A scan over the biaxial strain in the (100) plane to reach a wanted mean nearest-neighbour distance for Ba3Ti2SnO9 (P4/mmm)

The question here is at which biaxial strain in the (100) plane the mean nearest-neighbour distance of Ba3Ti2SnO9 (P4/mmm) reaches 2.1959 Å, within 0.0008 Å. We answer it with PBE calculations in VASP 6.6.1. Runs can be done at 0, +0.8, +1.6 and +2.4 %, but not at any setting in between or beyond.

A first calculation at 0 % yields 2.1799 Å.

So far the value is too low. Since stretching a crystal usually moves its atoms apart, the next setting to try is +1.6 %, which gives 2.1908 Å.

A linear estimate from the last two runs points to about +2.35 %. We use +2.4 %, the nearest setting we can run, and obtain 2.1963 Å.

This lies within the tolerance, and we stop here after three runs.

The following table gathers the runs above, listed in the sequence in which they were performed.

| strain (%) | mean nearest-neighbour distance (Å) |
|---|---|
| 0 | 2.1799 |
| 1.6 | 2.1908 |
| 2.4 | 2.1963 |